Using PET-OMAD-S in UPET 0.3.1, we will calculate the Debye temperature of 15 crystals that contain sodium one by one until we find one at 188.9 K, allowing a deviation of 10.0 K. The following table shows the mean atomic mass of each candidate, known in advance.

```
candidate   structure  mean atomic mass (u)
Na2ZrWS4        P-6m2                    56
Na2InCuP2       P-4m2                    48
NaLi2AgS2       P-4m2                    35
Na2PdC2         P-3m1                    35
NaAgHgTe2       P-4m2                   117
NaLi5           P-62m                    10
NaTlSb2Te4       C2/m                   123
NaSbTe2          R-3m                   100
K3NaMg4Sb4       I4mm                    60
Cs2NaYF6        Fm-3m                    49
Na4H3F          Pm-3m                    14
NaScS2           R-3m                    33
NaLiS          P4/nmm                    21
K7NaSe4         P-43m                    51
NaScPd2        P4/mmm                    70
```

Earlier results for crystals that contain sodium show that those with a higher mean atomic mass mostly have a lower Debye temperature. We can use this to guide the choice.

1. As a first try, NaTlSb2Te4 gives 170.7 K.
2. This is too low, so a crystal with a lower mean atomic mass is taken next: NaAgHgTe2, with 117 u. It gives 147.9 K.
3. Here NaAgHgTe2 breaks the rule of thumb, since its result lies further from the target. This shows that mean atomic mass is not everything, so we keep searching. Because the result is too low, we choose NaSbTe2, whose mean atomic mass of 100 u is lower. Its result is 183.8 K.

This is the crystal we were looking for, so the search is finished.